Which of the crystals of three elements meets a target shear modulus?

Using MACE at the MACE-MPA-0+D3(BJ) level, we calculate the shear modulus of 10 crystals of three elements one at a time until a value of 108.40 GPa, within 3.00 GPa, is found.

The table below gives the volume per atom of each candidate, taken from previous calculations.

```
candidate         volume per atom (Å³)
Mg5Zn3Se8 (R3m)                   19.4
Mg4ZnO5 (C2/m)                     9.4
Zr2SeS3 (Cm)                      22.7
CaMg7Si4 (P-43m)                  21.3
Rb3AuO2 (R-3c)                    25.0
ZnSnTe2 (R3m)                     31.6
Ga6As5N (P3m1)                    21.0
ScGa5N6 (R3)                      11.7
HfSnO4 (Pmn2_1)                   12.5
Ta2Te2S9 (Fdd2)                   23.1
```

The choice of candidates is guided by the observation, from earlier results for crystals of three elements, that a larger volume per atom tends to coincide with a lower shear modulus. ScGa5N6 is calculated first and gives 84.57 GPa. With the value too low, a smaller volume per atom is sought, and Mg4ZnO5 (9.4 Å³) is selected. It returns 109.17 GPa. Agreement with 108.40 GPa is achieved within the tolerance, identifying this crystal as the one sought.